At which strain along [11-20] under uniaxial stress does the uniaxial stress of GaP (wurtzite) come to 0.42 GPa, within 0.08 GPa? This was determined from SevenNet-0+D3(BJ) calculations in SevenNet. Only the settings -1, -0.5, +0.5 and +1 % are accessible in the present set of runs.

At +1 %, the initial calculation yields 0.79 GPa.

At this stage the result was too high. It is known that more stretching needs more tensile stress, so +0.5 % was chosen next, giving 0.39 GPa.

Since this result is within the tolerance, no further runs were needed. In total, the search took two runs.

By interpolation between the calculated points, 0.42 GPa is attained at about +0.537 %.